Aim: find the biaxial strain in the (010) plane at which Y2GeSnO7 (Cm) has a minimum direct gap of 3.38 eV, within 0.01 eV. Method: PBE, run in the unnamed code. Runs are possible only at -2.25, -1.5, -0.75 and 0 %.

The first run, at -2.25 %, gives 3.47 eV. Since the first run sat at the edge of the available settings and its value was too high, the remaining settings all lie on one side. Of these, -0.75 % is tried next and gives 3.42 eV. The last two runs, joined by a straight line, point to about +0.45 %. The run is made at 0 %, the nearest setting, and gives 3.38 eV. That is within the tolerance, so the search ends here.